This search looks for the biaxial strain in the (110) plane at which the band gap of RbBr (rock salt) equals 4.073 eV, with a tolerance of 0.007 eV. The calculations are done with PBEsol in FLEUR. Prior to the calculations, each structure was relaxed using PBE. Results can be obtained at -1.5, 0, +1.5 and +3 %, but not at intermediate settings.

The first run, at 0 %, gives 4.061 eV. Since the value is too low and one run cannot indicate the direction, +3 % is tried next and gives 3.929 eV. The result went the wrong way, so the next setting, -1.5 %, lies on the other side. It gives 4.078 eV. This is within the tolerance, and the search ends. An interpolation between the runs places the exact value of 4.073 eV near -1.06 %.